Finding the biaxial strain in the (0001) plane at which WSe2 (P6_3/mmc) reaches a target mean nearest-neighbour distance

For WSe2 (P6_3/mmc), we look for the biaxial strain in the (0001) plane that gives a mean nearest-neighbour distance of 2.5266 Å within 0.0010 Å. Each run is a calculation with MACE-MPA-0+D3(BJ) in MACE 0.3.16. Runs are available at -3, -1.5, 0, +1.5 and +3 % and at no other settings.

The run at 0 % serves as a starting point and gives 2.5398 Å. It is known that stretching a crystal usually moves its atoms apart. With the present value too high, the search therefore continues with -1.5 %, and the result is 2.5313 Å. A straight line through the last two runs reaches the target at about -2.3 %. The nearest available setting is -3 %, which gives 2.5240 Å. The results for the neighbouring settings -3 % and -1.5 % enclose the target of 2.5266 Å, but both miss the tolerance. Of the two, -3 % is closer, at 2.5240 Å. A linear fit between them suggests that the target would be met at about -2.5 %.